For Ce2HfO6 (P-3m1), the strain along [0001] under uniaxial stress is changed until the effective hole mass is 1.777 mₑ, within 0.006 mₑ. All runs are done with PBEsol in CP2K. These calculations start from structures relaxed with a different method, r2SCAN. Only the values -3, -2, -1 and 0 % can be sampled in the calculations.

We start at -1 %. The result is 1.735 mₑ. The result is below the target. A single run cannot show the direction, so the next run is at -2 %. It gives 1.693 mₑ.

A straight line through the last two runs reaches the target at about 0.0 %. The nearest available setting is 0 %, which gives 1.778 mₑ. This result lies close enough to the target of 1.777 mₑ. The search stops after three runs.